Screening of crystals of three elements for a target value of effective electron mass

Among 14 crystals of three elements, a crystal with an effective electron mass of 1.07 mₑ ± 0.04 mₑ is sought. Candidates are calculated one after another using CP2K at the LDA level.

For each candidate, the minimum direct gap has been obtained in earlier calculations. These values are listed here.

<table>
<tr><th>candidate</th><th>structure</th><th>minimum direct gap (eV)</th></tr>
<tr><td>Na2Zn3Te4</td><td>P-43m</td><td>1.010</td></tr>
<tr><td>Mg5ZnSe6</td><td>R3</td><td>2.114</td></tr>
<tr><td>B4PN3</td><td>P-6m2</td><td>0.345</td></tr>
<tr><td>Ga3AsP2</td><td>Cm</td><td>0.994</td></tr>
<tr><td>Al2NCl</td><td>Pmn2_1</td><td>0.819</td></tr>
<tr><td>AlGaO3</td><td>I4/mcm</td><td>0.658</td></tr>
<tr><td>ZrTi3O8</td><td>P-4m2</td><td>2.174</td></tr>
<tr><td>NaBiO3</td><td>R3c</td><td>0.577</td></tr>
<tr><td>Mg2ZnO3</td><td>I4/mmm</td><td>3.439</td></tr>
<tr><td>LaVO4</td><td>I4_1/amd</td><td>2.977</td></tr>
<tr><td>Na4PbO3</td><td>Cc</td><td>2.286</td></tr>
<tr><td>ZnSn3O4</td><td>P4mm</td><td>1.456</td></tr>
<tr><td>Al4BiSb3</td><td>Pmm2</td><td>1.103</td></tr>
<tr><td>SiCO4</td><td>F-43m</td><td>6.746</td></tr>
</table>

Among crystals of three elements, a larger minimum direct gap has mostly been found together with a larger effective electron mass in earlier results, and the search is guided accordingly.

Starting with Al4BiSb3, a value of 0.32 mₑ was obtained.

To bring the value up, the next pick had a larger minimum direct gap. It was LaVO4, whose minimum direct gap was 2.977 eV, and the result was 1.05 mₑ.

The value falls within the tolerance, so the search was stopped at this crystal.